### Adjusting pressure to reach a set band gap for Tl6SbAsO6 (Cm)

Task: find the pressure at which the band gap of Tl6SbAsO6 (Cm) reaches 1.893 eV, within 0.008 eV. Calculations use HSE06@PBE in GPAW. Structures used here come from an earlier relaxation with PBE. No settings other than 0, 1, 2 and 3 GPa can be run.

Run 1 at 0 GPa: 2.002 eV. Setting 2 GPa was chosen next. The first run, at the end of the available range, had given a value above the target, which leaves only settings on one side. The run with 2 GPa gives 1.910 eV.

The change was in the right direction but too small, so 3 GPa is run next and gives 1.868 eV. No available setting meets the target. Settings 2 GPa and 3 GPa are adjacent and bracket 1.893 eV, yet both miss it by more than the tolerance. Closest result: 2 GPa, with 1.910 eV. A straight line between the two results crosses the target near 2.4 GPa.